The exercise asked which of 11 oxygen-doped crystals that contain nitrogen had a change in volume per atom of 1.40 %, within 0.08 %. The change in volume per atom was calculated with PBE in VASP, one candidate at a time.

Earlier calculations had given the distance to the site's neighbours for every candidate. These values are collected in the following table.

| candidate | crystal structure | defect | mean distance to neighbours (Å) |
|---|---|---|---|
| ZrHfNbN3 | Imm2 | O-doped, cell of 30 atoms | 2.3863 |
| YScGaN3 | P3m1 | O-doped, −3% biaxial strain in the (0001) plane, cell of 24 atoms | 2.3188 |
| B6PN5 | Cm | O-doped, cell of 36 atoms | 1.7899 |
| Y3Sc2AlN6 | P2/m | O-doped, cell of 24 atoms | 2.3930 |
| AlGa2In3N6 | P3m1 | O-doped, cell of 48 atoms | 2.1445 |
| Hf2CN | P4/mmm | O-doped, cell of 32 atoms | 2.3678 |
| GaN | zinc blende | O-doped, cell of 32 atoms | 2.0583 |
| Al2Ga3InN6 | P3m1 | O-doped, cell of 36 atoms | 2.0228 |
| Hf6CN5 | P-3m1 | O-doped, cell of 36 atoms | 2.3718 |
| Ta2Nb3CN4 | P3m1 | O-doped, cell of 40 atoms | 2.2648 |
| YScAlN3 | P3m1 | O-doped, cell of 24 atoms | 2.3362 |

Earlier data on oxygen-doped crystals that contain nitrogen showed a larger distance to the site's neighbours mostly paired with a smaller change in volume per atom. The next candidate was chosen with this in mind.

For the first candidate, O-doped YScAlN3, the calculation gave -0.69 %. The value lay below the target, so the search moved to a smaller distance to the site's neighbours. For O-doped Al2Ga3InN6, with 2.0228 Å, the calculation gave 0.90 %. Since the value was below the target, the search moved to a smaller distance to the site's neighbours with O-doped B6PN5, at 1.7899 Å, which gave 1.41 %. This crystal fell within the tolerance, so the search was complete after three runs.